This record follows a search through 8 point defects in crystals that contain tantalum for a gap between filled and empty levels of 3.742 eV, within 0.100 eV. Each candidate is calculated in turn with HSE06, using the unnamed code.

Earlier calculations provide the change in volume per atom for all candidates. They are collected here.

| candidate | crystal structure | defect | change in volume (%) |
|---|---|---|---|
| Ta2O5 | Cmmm | Ru-doped, cell of 28 atoms | -1.1 |
| Sr2TaAlO6 | Fm-3m | 8.33% S | 9.3 |
| ScTaO4 | P2/c | Re-doped, cell of 24 atoms | -0.3 |
| TaGaO4 | P2/c | 12.5% S | 11.0 |
| Ta3N5 | Cmcm | Zr-doped, cell of 48 atoms | 0.8 |
| MgTa2O6 | P4_2/mnm | S-doped, cell of 36 atoms | 3.4 |
| TaAs | I4_1md | Si-doped, cell of 36 atoms | -0.1 |
| TaBiO4 | P-1 | Hf-doped, cell of 24 atoms | -1.0 |

We rely on a trend seen in earlier results for point defects in crystals that contain tantalum. Those with a larger change in volume per atom mostly have a larger gap between filled and empty levels.

1. The search begins with Re-doped ScTaO4, and the result is 1.801 eV.
2. Since the value falls short of the target, S-doped MgTa2O6 was taken next because of its larger change in volume per atom of 3.4 %. The result is 3.151 eV.
3. The value lies below the target. The next candidate, Sr2TaAlO6 with 8.33% S, has a larger change in volume per atom of 9.3 % and yields 4.103 eV.

The search ends here without a match. Judging by the results so far and the rule that guided the search, the crystal we are looking for should have a change in volume per atom between 3.4 % and 9.3 %, but none of the candidates not yet computed falls in that range. The closest result came from Sr2TaAlO6 with 8.33% S, at 4.103 eV.